Search among films that contain rubidium for a set ionisation energy

Which of 10 films that contain rubidium has an ionisation energy of 6.8 eV, within 0.2 eV? We calculate the ionisation energy one candidate at a time with HSE06 in VASP. The crystal structures had been relaxed with PBEsol before these calculations.

Known values of the band gap, from earlier calculations, are as follows:

| candidate | crystal structure | film | band gap (eV) |
|---|---|---|---|
| RbHfAgTe3(010) | P2_1/m | 12.5 Å | 1.62 |
| RbAuS(100) | – | 10 Å, Au at the surface | 2.91 |
| RbI(110) | CsCl type | 15.4 Å | 4.20 |
| Cs2RbBr3(001) | – | 10 Å, Cs at the surface | 5.27 |
| Rb2CdCl4(100) | I4/mmm | 13.0 Å | 4.52 |
| RbAg2Br3(001) | – | 10 Å, Ag at the surface | 2.62 |
| RbTcO4(001) | I4_1/a | 13.1 Å | 4.90 |
| RbK2Br3(001) | – | 10 Å, K at the surface | 5.40 |
| RbLiSe(100) | P4/nmm | 11.4 Å | 2.90 |
| CsRbTiF6(11-20) | P3m1 | 9.1 Å | 6.53 |

The choice is guided by earlier results for films that contain rubidium: where the band gap is larger, the ionisation energy is mostly higher as well.

The calculation for RbI(110), the first candidate, yields an ionisation energy of 5.6 eV. To raise the value, the next candidate has a larger band gap. This is Cs2RbBr3(001) at 5.27 eV, giving 6.3 eV. Linear estimate from the last two results: a band gap of about 6.03 eV. The nearest remaining candidate, CsRbTiF6(11-20) at 6.53 eV, gives 9.5 eV. From the last two results, a linear estimate points to a band gap of roughly 5.47 eV. Among those left, RbK2Br3(001) is closest with 5.40 eV. It returns 6.9 eV. That meets the target of 6.8 eV within the tolerance. The search ends here, after four runs.